The task is to find, among 9 films that contain gallium, a crystal whose ionisation energy is 5.79 eV to within 0.04 eV. Candidates are computed one by one with HSE06@PBE in GPAW. The crystal structures had been relaxed beforehand with a different method, LDA. Earlier calculations give the following values of band gap for the candidates.

```
candidate	crystal structure	film	band gap (eV)
Ga2AsP(11-20)	R3m	3.9 Å	2.4
GaIn2AsP2(010)	Imm2	12.2 Å	1.7
GaIn2P3(100)	Imm2	6.0 Å	1.1
GaAlSb2(11-20)	R3m	8.6 Å	1.1
GaTlSe2(100)	I4/mcm	15.6 Å	1.0
Ga2InAs3(010)	Imm2	18.3 Å	1.2
GaBSbAs(11-20)	R3m	7.6 Å	1.1
GaAlAs2(010)	Cm	4.0 Å	2.6
GaInO3(0001)	R-3	14.0 Å	3.5
```

The choice is guided by what earlier results show for films that contain gallium, namely that a larger band gap mostly comes with a higher ionisation energy.

For the first candidate, Ga2InAs3(010), the calculation gives 5.20 eV.

That is too low, so next we take a crystal with a larger band gap: GaIn2AsP2(010), whose band gap is 1.7 eV. It gives 5.33 eV.

From a straight line through the last two results, the target should lie at a band gap of about 3.5 eV. Among the remaining crystals, GaInO3(0001) is closest with 3.5 eV. Its result is 7.34 eV.

A linear estimate based on the last two results suggests a band gap of about 2.1 eV. We therefore calculate Ga2AsP(11-20), whose band gap of 2.4 eV is the nearest remaining, and find 5.78 eV.

Since the result lies within the tolerance, this is the crystal sought and no further candidates need checking.